For Cd3Te2Se (I-4m2), the pressure is sought at which the mean nearest-neighbour distance comes to 2.7417 Å within 0.0060 Å. The runs use MACE-MPA-0+D3(BJ) in MACE 0.3.16. Calculations are available only at the following settings: 0, 1.5, 3 and 4.5 GPa.

At 3 GPa, the first run yields 2.6966 Å.

The value so far is too low. Since pressure usually brings the atoms closer together, the next run uses 1.5 GPa, which gives 2.7230 Å.

A linear estimate from the last two runs points to about 0.4 GPa. The closest setting available is 0 GPa, which gives 2.7543 Å.

Between the adjacent settings 0 GPa and 1.5 GPa the result passes through 2.7417 Å, but neither setting gives a value within the tolerance. The best available choice is 0 GPa, at 2.7543 Å. The target would be reached at about 0.6 GPa on a straight line between the two results.